# Minimum direct gap of SiGe5N8 (R-3m) as a function of shear strain between [11-20] and [1-100]

At which shear strain between [11-20] and [1-100] does the minimum direct gap of SiGe5N8 (R-3m) reach 1.969 eV, within 0.030 eV? PBEsol calculations in VASP answer this. The entries for this crystal cover 0, +2.25, +4.5 and +6.75 % and no other settings.

Starting at +6.75 %, the run gives 1.514 eV. Because the first run, at the end of the range, gave too low a value, all remaining candidates lie on one side. The next is +2.25 %, with a result of 1.965 eV. This value is close enough to 1.969 eV, so no further runs are needed. Total: two runs.